The question here is which of 10 crystals that contain gallium has a band gap of 1.68 eV, within 0.07 eV. The band gap is calculated for one candidate at a time with r2SCAN in the unnamed plane-wave code.

For each candidate, the mean nearest-neighbour distance is already known from earlier calculations and is given in the following table.

| candidate | structure | mean nearest-neighbour distance (Å) |
|---|---|---|
| ScGaN2 | P4/mmm | 2.1881 |
| ScGaCu2S4 | I-42m | 2.3141 |
| ZnGaCuIr | I-4m2 | 2.6385 |
| AlGaSbN | P3m1 | 2.1175 |
| SrCa2Ga3Ge3H3 | R3 | 2.0868 |
| AlGaPt | half-Heusler | 2.5598 |
| MgGa2SiN4 | I-42m | 1.8412 |
| YGa3N4 | Pm | 1.9657 |
| ScAlGa4In2Se12 | P1 | 2.4985 |
| GaInAsP | P-4m2 | 2.4747 |

Among crystals that contain gallium, a larger mean nearest-neighbour distance has mostly gone with a smaller band gap in earlier results, and the choice of candidates follows this. The first candidate is SrCa2Ga3Ge3H3, with a band gap of 0.77 eV. Since the value is too low, a crystal with a smaller mean nearest-neighbour distance is chosen next. This is MgGa2SiN4, with 1.8412 Å, and it gives 3.32 eV. According to a linear estimate from the last two results, the target lies at a mean nearest-neighbour distance of about 1.9992 Å. Among those left, YGa3N4 is nearest (1.9657 Å) and gives 1.67 eV. The tolerance is satisfied, which identifies this crystal as the one the search was looking for.